## Finding the strain along [001] under uniaxial stress that gives Hf2NbN3 (I4/mmm) a set volume per atom

Which strain along [001] under uniaxial stress gives Hf2NbN3 (I4/mmm) a volume per atom of 11.18 Å³, within 0.02 Å³? Each run is a PBEsol calculation in VASP 6.6.1. Runs are limited to -2.4, -1.2, 0, +1.2 and +2.4 %.

First run at 0 %: 11.08 Å³. Current value: too low. It is known that stretching a crystal usually gives it more volume. This points to +2.4 % as the next setting, and it gives 11.27 Å³. From a linear estimate, the target lies at about +1.3 %. Running the nearest setting, +1.2 %: 11.18 Å³. This is within the tolerance, so the search ends.